We ask which of 12 crystals that contain rubidium has a volume per atom of 37.24 Å³, within 1.00 Å³. The volume per atom is calculated with PBE in CP2K 2026.2, one candidate at a time. We start from the mean atomic mass of the candidates, which is known and listed here.

```
candidate          structure  mean atomic mass (u)
RbAu               CsCl type                141.22
RbPbI3      cubic perovskite                134.67
Rb2Te           antifluorite                 99.51
Rb2PtSi2               P-3m1                 84.44
Rb2TiF6                P-3m1                 36.98
Rb2CaSnBr6            P4/mmm                 80.91
Rb2Al2SO3               R-3m                 38.12
RbLaCl4                 R-3m                 61.03
RbPbBr3     cubic perovskite                106.48
RbCl               rock salt                 60.46
Rb2GeF6                P-3m1                 39.73
RbWN2F                P4/mmm                 63.26
```

Earlier results for crystals that contain rubidium show that those with a higher mean atomic mass mostly have a larger volume per atom. This trend guides the choice among the candidates. For Rb2Te, the first candidate, the calculated volume per atom is 53.37 Å³. As the value is too high, the next candidate should have a lower mean atomic mass. For RbCl, with 60.46 u, the calculation gives 37.82 Å³. Since this result falls within the tolerance, this is the crystal that was sought, found after two runs.